Here we search for one setting. What biaxial strain in its plane brings the mean nearest-neighbour distance of WPCl (single layer) to 2.4918 Å? We accept any result within 0.0008 Å. The runs use SIESTA with PBE. The answer must come from the settings we can actually run. Those are 0, +1, +2 and +4 %, and only those.

We begin with a run at +4 %. It returns 2.5017 Å. We are too high at the moment. Recall that stretching a crystal usually moves its atoms apart. This points us to +2 %, which gives 2.4933 Å. We moved toward the target but stopped short. The next run is at +1 %, further on. The result is 2.4894 Å. So the available settings are not fine enough. The target of 2.4918 Å falls between the results for +1 % and +2 %, two neighbours, and both miss. The closer result is for +2 %: 2.4933 Å. A linear estimate places the target at about +1.6 %.

Here is the full list of runs. The order is the order of calculation.

| strain (%) | mean nearest-neighbour distance (Å) |
|---|---|
| 4 | 2.5017 |
| 2 | 2.4933 |
| 1 | 2.4894 |